How to screen crystals that contain cadmium for a target maximum zone-centre phonon frequency without LO shift

This search goes through 16 crystals that contain cadmium to find one with a maximum zone-centre phonon frequency without LO shift of 595 cm⁻¹, within 20 cm⁻¹. The maximum zone-centre phonon frequency without LO shift is calculated with PBEsol in VASP, one candidate at a time. The mean atomic mass of each candidate is already known, as listed in the table below.

```
candidate      structure  mean atomic mass (u)
Cd3P2              P-3m1                 79.84
Cd6TeS5             P3m1                 80.20
CdAg2SnTe4         I-42m                119.66
MgCdHgTe3           P3m1                120.02
VCdO3               Cmmm                 42.27
Mg2ZnCd3O6          P2/m                 45.60
MgZnCdO3              Cm                 41.68
Cd2HgSeS2           Imm2                 94.75
Mg2Cd       antifluorite                 53.67
Mn2CdSi           P4/mmm                 62.59
CaZnCdSe3           P3m1                 75.80
CdPb3S4             R-3m                107.78
Mg2Zn3CdO6            R3                 37.76
ZnCdGeSnO6            R3                 46.51
Tl2CdTe4             I-4                147.37
AlCdPS               R3m                 50.61
```

Among crystals that contain cadmium, those with a higher mean atomic mass have mostly shown a lower maximum zone-centre phonon frequency without LO shift in earlier results. That rule guides the choice here.

We begin with CaZnCdSe3. Its calculated maximum zone-centre phonon frequency without LO shift is 251 cm⁻¹. That falls short, so the next candidate is Mg2Zn3CdO6, with a lower mean atomic mass of 37.76 u. Its result is 585 cm⁻¹. That value is close enough to the target of 595 cm⁻¹, and this crystal is the one the search was after. It took two runs.